Search over strain along [111] under uniaxial stress for the wanted maximum zone-centre phonon frequency without LO shift of Si5Sn3 (P-43m)

The question for Si5Sn3 (P-43m) is at which strain along [111] under uniaxial stress its maximum zone-centre phonon frequency without LO shift reaches 446 cm⁻¹, within 1 cm⁻¹. We are answering it with GFN1-xTB calculations in tblite 0.8.0. Only -2.4, -1.2, 0 and +1.2 % are open to us as settings for the runs.

The first run, at 0 %, gives 437 cm⁻¹.

Since the value is too low and one run can't show the direction, we checked +1.2 % as well, which gives 436 cm⁻¹.

The last step took us further from the target, so we tried -2.4 % on the opposite side. The result is 454 cm⁻¹.

A straight line through the last two runs reaches the target at about -0.8 %. The nearest setting we can use is -1.2 %, which gives 446 cm⁻¹.

That is within the tolerance, so the search ends here after four runs.